Screening crystals that contain titanium for a specified density

Among 10 crystals that contain titanium, a density of 6.35 g/cm³, within 0.30 g/cm³, is sought. Each candidate is calculated in turn with LDA in GPAW.

The following table gives the known mean atomic mass of each candidate.

| candidate | mean atomic mass (u) |
|---|---|
| Ti3TaSi4 (Pmmm) | 55 |
| HfTiPb2O6 (P4/mmm) | 74 |
| TiRu (CsCl type) | 74 |
| MgTiO3 (I4/mcm) | 24 |
| TiFe8W3 (P3m1) | 87 |
| TiCd2SnO6 (R3) | 49 |
| Ti2AlRu (P4/mmm) | 56 |
| TiTaCuRu (P4mm) | 98 |
| CaTiSO2 (P4/mmm) | 30 |
| TiPdSn (half-Heusler) | 91 |

For crystals that contain titanium, earlier results link a higher mean atomic mass to a higher density in most cases. The choice follows this rule.

1. First candidate: TiTaCuRu. Its density comes out as 11.55 g/cm³.
2. Too high. Next is a crystal with a lower mean atomic mass: Ti3TaSi4, at 55 u. It gives 6.40 g/cm³.

This meets the target within the tolerance, so the search ends here with this crystal.